**Setting the density of PtAs2 (Pa-3) through adjustment of the share of Pt replaced by Ni**

For PtAs2 (Pa-3), the share of Pt replaced by Ni is sought at which the density equals 9.54 g/cm³ within 0.20 g/cm³. The search uses SevenNet-l3i5 as implemented in SevenNet. The set of permitted settings is limited to 0, 25, 50, 75 and 100 %, and any run must use one of these.

Starting at 0 % yields 10.27 g/cm³.

The first run was made at one end of the range of settings, and its value came out too high. Only settings on one side of it therefore remain, so 25 % was run next, giving 9.53 g/cm³. The result is within tolerance, which concludes the search.